## Mean nearest-neighbour distance of V2GaC (P6_3/mmc) as a function of biaxial strain in the (10-10) plane

Which biaxial strain in the (10-10) plane brings the mean nearest-neighbour distance of V2GaC (P6_3/mmc) to 2.1873 Å? We accept results within 0.0010 Å. Each run is done with the unnamed plane-wave code at the r2SCAN level. Only the settings -2.4, -1.2, 0, +1.2 and +2.4 % are available for runs.

We start at 0 %. The result is 2.1804 Å. The last result is too low. The relevant physics is that stretching a crystal usually moves its atoms apart. +1.2 % lies on the side this suggests. Its result is 2.1841 Å. From a linear estimate, the target lies at about +2.2 %. We pick +2.4 %, the nearest available setting, and get 2.1878 Å. This meets the target. At +2.4 %, the value is 2.1878 Å, after three runs in total.